For Pt6Si2Ge (Fmmm), the aim is to find the biaxial strain in the (001) plane at which the density comes to 14.94 g/cm³, within 0.03 g/cm³, using r2SCAN calculations in VASP. Only the settings -0.8, 0, +0.8 and +1.6 % were available for the runs.

Starting at 0 %, the calculation gives 15.12 g/cm³.

It is known that stretching a crystal usually lowers its density. With the present value too high, the next run therefore uses +0.8 %, which yields 14.96 g/cm³.

The tolerance is satisfied at this point, which concludes the search.